We want the biaxial strain in the (0001) plane at which SnSb2Te2Se2 (R-3m) has a strain normal to the plane of −2.14 %, with a tolerance of 0.20 %. Each run is an LDA calculation in CP2K. Only the following settings can be used in a run: -1.6, -0.8, +0.8 and +1.6 %.

The first run, at +0.8 %, gives −1.02 %. The next run uses +1.6 % and gives −2.07 %. This choice follows from two facts: the value so far is too high, and a crystal that is stretched in a plane usually gets thinner across it. No further runs are needed, because this value is within the tolerance. In total, the search took two runs.